The task: find the strain along [1-100] under uniaxial stress that gives Ti3Co3Si2Ge (P-6) a density of states near the Fermi level of 0.747 states/eV per atom, within 0.008 states/eV per atom. We use LDA in SIESTA 5.4.2. The available runs use -2.4, -1.2, 0, +1.2 and +2.4 %, and nothing lies in between.

At 0 %, the first calculation yields 0.783 states/eV per atom. This is too high, and a single run does not show which way to go. A second run at -1.2 % gives 0.747 states/eV per atom. With this value inside the tolerance, no further run is needed.